We sought, among 9 films that contain lithium, a crystal with a surface energy of 0.155 J/m² to within 0.030 J/m². Candidates were calculated one after another with SevenNet-l3i5 using SevenNet 0.13.0. Values of the mean nearest-neighbour distance from earlier calculations are collected for all candidates in the following table.

```json
[
  {"candidate": "Li3Zn2SbO6(010)", "crystal structure": "C2/m", "film": "9.2 Å", "mean nearest-neighbour distance (Å)": 2.025},
  {"candidate": "Na3LiS4(11-20)", "crystal structure": "P-6m2", "film": "8.6 Å", "mean nearest-neighbour distance (Å)": 2.427},
  {"candidate": "LiMg2Ag(110)", "crystal structure": "Heusler", "film": "4.7 Å", "mean nearest-neighbour distance (Å)": 2.840},
  {"candidate": "Li2Ga2Se3S(010)", "crystal structure": "Cm", "film": "3.9 Å", "mean nearest-neighbour distance (Å)": 2.336},
  {"candidate": "LiSbO3(11-20)", "crystal structure": "R-3", "film": "5.2 Å", "mean nearest-neighbour distance (Å)": 1.967},
  {"candidate": "LiTaO3(11-20)", "crystal structure": "R3c", "film": "5.2 Å", "mean nearest-neighbour distance (Å)": 1.882},
  {"candidate": "Na2LiRh3O6(010)", "crystal structure": "C2/m", "film": "9.4 Å", "mean nearest-neighbour distance (Å)": 2.085},
  {"candidate": "LiLa2TaO6(010)", "crystal structure": "P2_1/c", "film": "8.6 Å", "mean nearest-neighbour distance (Å)": 2.038},
  {"candidate": "Li3PSe2S2(100)", "crystal structure": "P-42_1m", "film": "6.2 Å", "mean nearest-neighbour distance (Å)": 2.243}
]
```

Among films that contain lithium, a larger mean nearest-neighbour distance has mostly been found together with a lower surface energy in earlier results, and the selection of candidates was guided accordingly.

The calculation for Li3Zn2SbO6(010), taken first, gives 0.892 J/m².

To lower the result, we selected a crystal with a larger mean nearest-neighbour distance: Li2Ga2Se3S(010), at 2.336 Å. Its calculation yields 0.142 J/m².

The result lies within the tolerance, and this crystal is therefore the one sought.